This part looks for a crystal among 8 crystals of space group Imm2 whose minimum direct gap is 0.54 eV, with a tolerance of 0.06 eV. Candidates are calculated one after the other with r2SCAN, using GPAW.

The following table gives the mean atomic mass of all candidates, which is known beforehand.

| candidate | mean atomic mass (u) |
|---|---|
| Mg2CdWO6 | 44 |
| SiC | 20 |
| CsRbSnI5Br | 117 |
| Al3Sb2As | 67 |
| Ti2SiSnO8 | 31 |
| SiGeO4 | 27 |
| NaNO2 | 17 |
| Zr2SiGeO8 | 34 |

Among crystals of space group Imm2, the minimum direct gap has mostly been found to decrease as the mean atomic mass becomes higher in earlier results, so this helped decide which candidate to try next. The search starts with Al3Sb2As, which gives 1.46 eV. This is too high, so the next candidate has a higher mean atomic mass: CsRbSnI5Br, with 117 u. It gives 0.51 eV. This is within the tolerance of the target, so this crystal is the one that was looked for.